Searching crystals that contain tin for a wanted shear modulus

Which of 10 crystals that contain tin has a shear modulus of 33.6 GPa, within 0.9 GPa? We calculate the shear modulus for one candidate at a time. Each run uses MACE-MPA-0 in MACE. The table below lists the formation energy of each candidate from earlier calculations.

\begin{tabular}{lrr}
\hline
candidate & structure & formation energy (eV/atom) \\
\hline
Ge2Sn & P3m1 & 0.040 \\
SrTi2SnO6 & Amm2 & -2.899 \\
La2SnPbO6 & R-3 & -2.527 \\
Co3Ni4Sn4 & P3m1 & -0.052 \\
Sn3Te2S & P-3m1 & -0.331 \\
Zn4SiSnO8 & I-4 & -1.842 \\
Si3Sn13 & P3m1 & 0.094 \\
GeSnO3 & C2/c & -1.623 \\
ZrSi3GeSnN8 & Pm & -0.601 \\
Si3SnO8 & Pmmm & -2.386 \\
\hline
\end{tabular}

The choice is guided by earlier results for crystals that contain tin. In those, the formation energy and the shear modulus mostly move in opposite directions. A higher formation energy therefore points to a lower shear modulus.

We start with Sn3Te2S. The result is 20.2 GPa. We are below the target. Next is GeSnO3, with a lower formation energy of -1.623 eV/atom. Its result is 30.6 GPa. Draw a straight line through the last two points. It meets the target at a formation energy of about -1.996 eV/atom. We take Zn4SiSnO8, with -1.842 eV/atom, which gives 33.7 GPa. This crystal meets the tolerance. The search ends after three runs.